It was to be determined which of 14 films with (100) faces has an ionisation energy of 7.3 eV within 0.1 eV. Candidates were calculated one after the other using VASP at the LAK level. Structural relaxation had been performed with PBEsol before the calculations reported here.

The table below gives the band gap of each candidate, as obtained in earlier calculations.

| candidate | crystal structure | film | band gap (eV) |
|---|---|---|---|
| SiO2(100) | rutile | 12.6 Å | 5.620 |
| Zn5TeSeS3(100) | Imm2 | 5.9 Å | 1.810 |
| LiGaO2(100) | Pna2_1 | 13.5 Å | 2.566 |
| Ge2Sb2Te5(100) | P-1 | 10.2 Å | 0.205 |
| MgPbO2(100) | P4/nmm | 6.0 Å | 1.893 |
| Al6SbAs2P3(100) | C2 | 6.0 Å | 0.411 |
| MgGe3SnO8(100) | – | 10 Å, Sn at the surface | 4.000 |
| BaCaH2Cl2(100) | – | 9 Å, Ca at the surface | 4.486 |
| PbCl2(100) | Pnma | 15.1 Å | 3.351 |
| SiGe5(100) | Imm2 | 8.0 Å, H-capped | 1.722 |
| Mg3ZnSnO5(100) | – | 9 Å, Sn at the surface | 1.086 |
| SiGeO4(100) | Pmn2_1 | 8.4 Å | 1.847 |
| Al2O3(100) | – | 12 Å, Al at the surface | 5.297 |
| GaInAs2(100) | Pmn2_1 | 6.2 Å | 0.755 |

Since, for films with (100) faces, a larger band gap has mostly been accompanied by a higher ionisation energy in earlier results, candidates are chosen with this in view.

For Zn5TeSeS3(100), calculated first, the result was 5.2 eV. The value falls short of the target. Accordingly, BaCaH2Cl2(100), whose band gap is larger at 4.486 eV, was calculated next and yielded 6.3 eV. Since the last result was too low, a candidate with a larger band gap was taken. For SiO2(100) (5.620 eV), 9.1 eV was obtained. A linear estimate from the last two results placed the target at a band gap of about 4.891 eV. The nearest candidate left was Al2O3(100) (5.297 eV), which gave 7.3 eV. This crystal is therefore the one that was sought, and the search is ended.